Among 11 crystals of space group I4_1/amd, a crystal with a band gap within 0.200 eV of 2.614 eV is sought. Each candidate is calculated in turn with r2SCAN, using GPAW. For each candidate, the mean nearest-neighbour distance from earlier calculations is given in the table.

| candidate | mean nearest-neighbour distance (Å) |
|---|---|
| LiSbSe2 | 2.83 |
| HfSiSe4 | 2.35 |
| Pb | 3.21 |
| SrSi2 | 2.61 |
| ScPO4 | 1.65 |
| HfSnO4 | 1.96 |
| Ge | 2.65 |
| MgZnO2 | 2.10 |
| LuVS4 | 2.24 |
| HfSiO4 | 1.71 |
| HfSiS4 | 2.21 |

For crystals of space group I4_1/amd, earlier results indicate that the band gap is mostly smaller where the mean nearest-neighbour distance is larger. The choice of candidates follows this. For the first candidate, ScPO4, the band gap comes out as 5.192 eV. Above the target, the search moves to a larger mean nearest-neighbour distance and takes HfSiS4 (2.21 Å). This gives 2.012 eV. A straight line through the last two results puts the target at a mean nearest-neighbour distance of about 2.10 Å. Of the remaining candidates, MgZnO2 comes nearest (2.10 Å) and gives 2.610 eV. The search ends with MgZnO2, whose value of 2.610 eV meets the target after three runs.